Which of the point defects in crystals that contain platinum has the wanted defect formation energy

Problem: which of 9 point defects in crystals that contain platinum has a defect formation energy of 2.402 eV, within 0.060 eV? I calculate the defect formation energy with PBEsol in VASP, one candidate at a time.

For each candidate I already know the maximum shift of a host atom from earlier calculations:

```
candidate,crystal structure,defect,max. shift of a host atom (Å)
PdPtTeS,Pmm2,"Te vacancy, cell of 31 atoms",0.18
Pt2Si3,P6_3/mmc,"Si vacancy (6-fold site), cell of 29 atoms",0.06
Pt,fcc,"N interstitial, cell of 28 atoms",0.19
CdPt3,Cu3Au type,"Pt vacancy, cell of 31 atoms",0.16
BaSrPt2As2,P-3m1,"Pt vacancy, cell of 23 atoms",0.05
PtIrMo6,Pm-3,"Mo vacancy, cell of 31 atoms",0.16
PdPtTe2Se2,P3m1,"Pt vacancy, cell of 23 atoms",0.21
Pt2MoSi3,Pmc2_1,"Pt vacancy (5-fold site), cell of 23 atoms",0.20
LiMg2Pt,Heusler,"Li vacancy, cell of 31 atoms",0.10
```

In earlier results for point defects in crystals that contain platinum, the defect formation energy is mostly higher when the maximum shift of a host atom is larger. This tells me which candidate to try.

First I calculate the Pt vacancy in Pt2MoSi3: 2.601 eV.

The result is above the target. Next I try the N interstitial in Pt, whose maximum shift of a host atom is smaller (0.19 Å), and obtain 2.364 eV.

The result is within the tolerance, so this is the crystal I wanted.